# A crystal with a set shear modulus, sought among crystals that contain gallium

Among 10 crystals that contain gallium, one with a shear modulus of 25.21 GPa, within 2.00 GPa, is to be found. Candidates are calculated one at a time with MACE-MPA-0 in MACE 0.3.16. The candidates and their formation energy, taken from earlier calculations:

| candidate | structure | formation energy (eV/atom) |
|---|---|---|
| AlGa4P5 | I-4 | -0.470 |
| Sc3Al2GaN6 | C2/m | -1.261 |
| YSc2Ga2N5 | R-3m | -1.094 |
| Al2GaIn2As2P3 | Pm | -0.375 |
| Ga6SbAs2P3 | Pm | -0.335 |
| GaFe2Si | P-6m2 | -0.244 |
| ScGa2InO6 | P-3m1 | -2.356 |
| AlGa5As5P | P3m1 | -0.383 |
| GaInAg2S4 | I-42m | -0.468 |
| AlGaBSb3 | C222_1 | 0.093 |

Previous results for crystals that contain gallium indicate that a higher formation energy mostly comes with a lower shear modulus. Candidates were chosen with this in mind.

First candidate: ScGa2InO6. Result: 74.49 GPa. To bring the result down, Sc3Al2GaN6 is calculated next, with a higher formation energy of -1.261 eV/atom. It gives 127.89 GPa. The rule of thumb fails for Sc3Al2GaN6: its result lies further from the target. The formation energy therefore does not decide alone. More candidates follow. To bring the result down, AlGaBSb3 is calculated next, with a higher formation energy of 0.093 eV/atom. It gives 25.08 GPa. This crystal matches the target, so the search is stopped. Total: three runs.